### Selecting from crystals of four elements by density

Which of 13 crystals of four elements has a density of 5.781 g/cm³, within 0.200 g/cm³? The density is calculated for one candidate at a time with MACE-MPA-0 in MACE.

The mean atomic mass, already known, is listed for each candidate below.

| candidate | structure | mean atomic mass (u) |
|---|---|---|
| Zn4SiGe3O12 | R3 | 35 |
| CaZr2SnO6 | P4/mmm | 44 |
| CeTiSO2 | P4/mmm | 50 |
| BaSrNi2S6 | P-6m2 | 53 |
| AlInSb2N4 | P-4m2 | 55 |
| ScGaCu2O4 | P2/m | 38 |
| TiZn2SiO6 | R3 | 30 |
| Hf2CoPt3Si4 | P-4m2 | 111 |
| SrLi2Nb2S7 | I4/mmm | 43 |
| SrTaRu2Si2 | P4mm | 88 |
| LaCeCu2Sn2 | P-3m1 | 107 |
| Mn6Hg2CN | P4/mmm | 76 |
| Sc2Ge3Te3Se3 | C2/m | 84 |

Among crystals of four elements, a higher mean atomic mass has mostly gone with a higher density in earlier results, and the search uses this as a guide.

1. The first candidate is ScGaCu2O4, with a density of 5.146 g/cm³.
2. For CaZr2SnO6, chosen for its higher mean atomic mass of 44 u after a result that was too low, the calculation gives 4.995 g/cm³.
3. With CaZr2SnO6, the result moved away from the target, so factors other than the mean atomic mass play a part. The search goes on. With the value below the target, BaSrNi2S6 is tried next for its higher mean atomic mass of 53 u. The result is 4.268 g/cm³.
4. For BaSrNi2S6, the value moved the wrong way despite the mean atomic mass, which shows that the mean atomic mass does not decide everything. The search continues from here. For Mn6Hg2CN, chosen for its higher mean atomic mass of 76 u after a result that was too low, the calculation gives 9.762 g/cm³.
5. From a linear estimate through the last two results, the target lies near a mean atomic mass of 59 u. The closest remaining candidate is AlInSb2N4, at 55 u, which gives 5.650 g/cm³.

This is the crystal that was looked for, and the search ends here.